### Finding a crystal with a chosen formation energy among crystals that contain barium

This section describes a search over 10 crystals that contain barium. The target is a formation energy of −3.0380 eV/atom, with a tolerance of 0.1000 eV/atom, and each formation energy is computed with r2SCAN in VASP 6.6.1, one candidate at a time.

Each candidate's mean atomic mass is already available and is shown in the table.

```
candidate               mean atomic mass (u)
Ba2SnPbO6 (Fm-3m)                         70
Ba2Sr7 (P-3m1)                            99
CsBaI3 (Cmcm)                            130
Ba2CaZr3O9 (P-3m1)                        49
Ba3SrCa2Mo2O12 (P-4m2)                    48
Ba10Al10InSn (Pmm2)                       85
BaCr3O4 (Cmmm)                            45
Ba3HfSn2O9 (P-3m1)                        65
Ba2MnCoO6 (P-3m1)                         48
BaTiAl2O6 (I-42m)                         34
```

In crystals that contain barium, as earlier results show, the formation energy is mostly higher when the mean atomic mass is higher. This served as our guide in the search.

1. The search begins with Ba2MnCoO6. Its formation energy is −2.3327 eV/atom.
2. To bring the value down, we take BaTiAl2O6, which has a lower mean atomic mass (34 u). This gives −3.0080 eV/atom.

This crystal is the one the search was after. Finding it took two runs in total.